**In2SiGeO7 (Cm): dependence of the band gap on strain along [100] under uniaxial stress**

The aim is to find the strain along [100] under uniaxial stress at which the band gap of In2SiGeO7 (Cm) equals 2.416 eV to within 0.004 eV. Calculations were performed with PBE+D3(BJ) in CP2K 2026.2. The calculations used crystal structures that had been relaxed with PBEsol. Within this data set, the setting takes the values -1.5, -0.75, 0, +0.75 and +1.5 % only.

The search starts at 0 %, with a result of 2.472 eV. The result lies above the target. A second run at +0.75 %, needed to establish the direction, gives 2.446 eV.

A straight line through the last two runs reaches the target at about +1.62 %. The nearest available setting is +1.5 %, which gives 2.417 eV. The deviation from the target of 2.416 eV is within the tolerance, and the search ends after three runs.